# Minimum direct gap of crystals that contain tellurium: search for a set value

We seek, among 12 crystals that contain tellurium, one whose minimum direct gap is 1.05 eV within 0.07 eV, calculating the minimum direct gap of one candidate at a time with LDA in Quantum ESPRESSO 7.5. Structural relaxation was done separately, with r2SCAN. Candidates and their known mean atomic mass:

```
candidate    structure  mean atomic mass (u)
CsBiTe2           R-3m                149.27
ZnAlInTe2S2         C2                 75.21
ZnCd3Te2Se2       Amm2                101.97
Cd4Te3Se         I-42m                113.93
AlGaAg2Te4         I-4                102.86
Ga2TeS2         I4_1md                 66.23
BeTeO4             I-4                 33.43
CsPt2Te3          R-3m                150.98
Cs2K3AgTeO2      P-4m2                 72.29
Ge2TeSe             Cm                 87.96
Ge2SnTe2Se          Cm                 99.69
BaMgTe2O7         Ama2                 48.08
```

Trend for crystals that contain tellurium from earlier results: higher mean atomic mass, mostly smaller minimum direct gap. The candidates are chosen accordingly.

First candidate: CsPt2Te3, with a minimum direct gap of 0.62 eV.

The result falls short of the target. Next: Cd4Te3Se, whose mean atomic mass is lower (113.93 u). Result: 0.31 eV.

Result for Cd4Te3Se: further from the target, against expectation from mean atomic mass. The search continues nonetheless. Since the last result is too low, the next candidate has a lower mean atomic mass: Ge2TeSe, at 87.96 u, giving 0.65 eV.

The linear estimate for the mean atomic mass is about 57.41 u, and of the remaining candidates Ga2TeS2 comes nearest, with 66.23 u. It gives 1.99 eV.

The last two results, joined by a straight line, place the target near a mean atomic mass of 81.47 u. ZnAlInTe2S2, with 75.21 u, comes nearest and gives 0.82 eV.

A straight line through the last two results puts the target at a mean atomic mass of about 73.44 u. Nearest among those left: Cs2K3AgTeO2 (72.29 u), which gives 1.09 eV.

This meets the target of 1.05 eV, so the search ends with this crystal.